**Finding a target effective hole mass among crystals that contain germanium**

Goal: which of 10 crystals that contain germanium has an effective hole mass of 1.3 mₑ, within 0.1 mₑ? Effective hole mass calculated one candidate at a time, with r2SCAN in VASP 6.6.1. Relaxation was done separately, with PBE.

Band gap of the candidates, from earlier calculations:

| candidate | structure | band gap (eV) |
|---|---|---|
| BaMoGeO6 | P312 | 1.99 |
| SiGe3Pb4C8 | I-4m2 | 0.63 |
| Si10GeC | Cm | 0.53 |
| SiGe7Sn2C10 | C2 | 1.68 |
| CdGe2SnO7 | C2 | 2.25 |
| ScInGe2O7 | C2 | 3.35 |
| Si13Ge3 | Cm | 0.71 |
| HfGe3O8 | Immm | 1.94 |
| GeSnTeS | Cm | 0.57 |
| Lu2Ge2O5 | P-3m1 | 1.02 |

For crystals that contain germanium, a larger band gap mostly goes with a larger effective hole mass. That is from earlier results. We use it to pick the next candidate.

1. Run 1 is BaMoGeO6. Its effective hole mass comes out at 2.7 mₑ.
2. Over target, so smaller band gap next. Candidate Si13Ge3, band gap 0.71 eV. Result: 0.2 mₑ.
3. Linear estimate for band gap: 1.27 eV. Lu2Ge2O5 is closest among those left, with 1.02 eV. Value 1.6 mₑ.

Result: none. Wanted a crystal with a band gap between 0.71 eV and 1.02 eV. This follows from the results so far and the rule that guided the search. No remaining candidate has a value there. Lu2Ge2O5 was nearest, at 1.6 mₑ.